# On the strain along [111] under uniaxial stress required for a specified minimum direct gap in AlSb (zinc blende)

At which strain along [111] under uniaxial stress does the minimum direct gap of AlSb (zinc blende) come to 1.831 eV, within a tolerance of 0.005 eV? Calculations with HSE06@PBE, carried out in GPAW, are used to answer this. Structural relaxation had been carried out beforehand with PBE, and the resulting structures were used without further change. Runs were possible at -3, -2, -1 and 0 % only, and the discussion below is confined to these settings.

The search begins at 0 %, where the result is 1.934 eV. An extreme setting was chosen for the first run, and the result exceeds the target. Consequently the search is confined to one side of the range. The next run, at −1 %, returns 1.915 eV.

The value moved towards the target but did not reach it. A calculation further along, at −2 %, gives 1.880 eV. The straight line defined by the last two results crosses the target at roughly −3.4 %. The run at −3 %, the nearest setting, gives 1.830 eV. The deviation from the target is within the tolerance. The search is accordingly complete after four runs.